## Selecting among crystals that contain arsenic by mean nearest-neighbour distance

The task is to find which of 10 crystals that contain arsenic has a mean nearest-neighbour distance of 2.423 Å, within 0.010 Å. The mean nearest-neighbour distance is computed with PET-MAD-S 1.6 in UPET, one candidate at a time. The candidates and their known mean atomic mass are listed below.

```
candidate       structure  mean atomic mass (u)
Na3AsSe3            P2_13                 54.40
In3As2P            C222_1                 87.55
Al2In3As2P3           R3m                 64.12
Al3In2As2P3           R3m                 55.34
InBSbAs               R3m                 80.58
MoAs             P6_3/mmc                 85.44
InIrAs       half-Heusler                127.32
Al3As2N              P3m1                 40.80
NbAs2                Pa-3                 80.92
Al2Ga3As5           I-4m2                 63.77
```

For crystals that contain arsenic, previous results indicate that the mean nearest-neighbour distance mostly rises with the mean atomic mass: a higher mean atomic mass tends to mean a larger mean nearest-neighbour distance. The choice of candidate follows this trend. Run 1: In3As2P, giving 2.589 Å. Since the value is too high, the next choice is Al2Ga3As5, whose mean atomic mass of 63.77 u is lower. It yields 2.456 Å. According to a straight line through the two most recent results, the target corresponds to a mean atomic mass of about 57.87 u. The candidate closest to this value is Al3In2As2P3, with 55.34 u, and it produces 2.416 Å. This crystal meets the target of 2.423 Å within the tolerance, so it is the one we were looking for, found after three runs.